There are 8 crystals of space group Fd-3m to choose from. We want a formation energy of −1.32 eV/atom, with a tolerance of 0.09 eV/atom. The unnamed code computes one candidate at a time with r2SCAN.

The mean nearest-neighbour distance of every candidate is known from earlier calculations. It is shown below.

```
candidate,mean nearest-neighbour distance (Å)
AgPO3,1.853
Ge3N4,1.921
TiW,2.752
LiAl,2.746
TaAgO3,2.107
Si3P4,2.317
In2Si2O7,1.864
Sn2As2O7,2.084
```

Among crystals of space group Fd-3m, a larger mean nearest-neighbour distance mostly goes with a higher formation energy. Earlier results show this. We use it to pick the next candidate.

First candidate: LiAl, with a formation energy of −0.20 eV/atom.

This is too high. So a crystal with a smaller mean nearest-neighbour distance comes next. That is Si3P4, with a mean nearest-neighbour distance of 2.317 Å. It gives −0.01 eV/atom.

Si3P4 did not behave as expected. Its value moved away from the target. The mean nearest-neighbour distance alone does not decide the result. We continue. As the result was too high, AgPO3 followed, with a smaller mean nearest-neighbour distance of 1.853 Å. It gave −1.31 eV/atom.

That is the crystal we wanted. The search took three runs.